# Tuning the strain normal to the plane of HfTiO4 (Pmc2_1) through the biaxial strain in the (100) plane

The question for HfTiO4 (Pmc2_1) is this: at which biaxial strain in the (100) plane does its strain normal to the plane come to −0.36 %, within 0.06 %? Calculations with r2SCAN in the unnamed plane-wave code will tell us. The only settings at which we can run the calculation are -1.5, -0.75, +0.75 and +1.5 %.

The first run, at −0.75 %, gives 0.25 %.

We know that a crystal that is stretched in a plane usually gets thinner across it. With the current value too high, this points us toward +0.75 %, and the run there gives −0.32 %. That falls within the tolerance, so no further runs are needed, and the search is complete after two runs.